We look for the biaxial strain in the (0001) plane that gives Si3Ge3N8 (P-6) a strain normal to the plane of -0.4 %, to within 0.1 %, using PBE+D3 in CP2K 2026.2. The setup allows runs at -2, -1, +1 and +2 % and at no other settings.

We start at +2 % and get -0.7 %.

We know that a crystal that is stretched in a plane usually gets thinner across it. With the value too low, the next setting is +1 %, and it returns -0.4 %.

The result falls within the tolerance, and the search ends.